Which of the crystals that contain magnesium has the wanted bulk modulus

There are 10 crystals that contain magnesium to choose from. The aim is a bulk modulus of 40.42 GPa, within 2.00 GPa. Candidates are calculated one after the other with PBEsol in VASP 6.6.1.

We begin with known results. Earlier calculations provide the volume per atom of each candidate, as listed below.

| candidate | structure | volume per atom (Å³) |
|---|---|---|
| Na4MgCdCl8 | P2/m | 22.526 |
| MgHg4Se5 | I-4m2 | 28.418 |
| Mg2AgRh | Heusler | 15.889 |
| Mg2ZnCdTe4 | Cm | 32.190 |
| Mg3Hg | Cu3Au type | 20.654 |
| Mg7ZnSe8 | Cmmm | 20.004 |
| Mg4TeS3 | P3m1 | 24.877 |
| Mg2ZnAl3Sb3Te3 | Cm | 30.381 |
| MgZn2O3 | P-3m1 | 9.614 |
| Mg2ZnHgS4 | Cm | 22.357 |

For crystals that contain magnesium, earlier results indicate that the volume per atom and the bulk modulus tend to move in opposite directions. This informs which candidate to try.

The search starts with Mg2ZnHgS4, which gives 62.33 GPa.

This is too high. The next candidate should have a larger volume per atom. We take Mg4TeS3, with a volume per atom of 24.877 Å³. It gives 50.12 GPa.

Drawing a straight line through the last two points, we expect the target at a volume per atom of roughly 26.879 Å³. We take MgHg4Se5 (28.418 Å³), the nearest remaining. The result is 50.37 GPa.

Against expectation, MgHg4Se5 moved away from the target. The volume per atom is a useful guide, but not a complete one. We proceed. Since that is too high, Mg2ZnAl3Sb3Te3 is run next for its larger volume per atom (30.381 Å³). It gives 46.42 GPa.

The result lies above the target. We therefore turn to a crystal with a larger volume per atom: Mg2ZnCdTe4, at 32.190 Å³. Its value is 40.21 GPa.

The result matches the target of 40.42 GPa. This crystal is the one sought.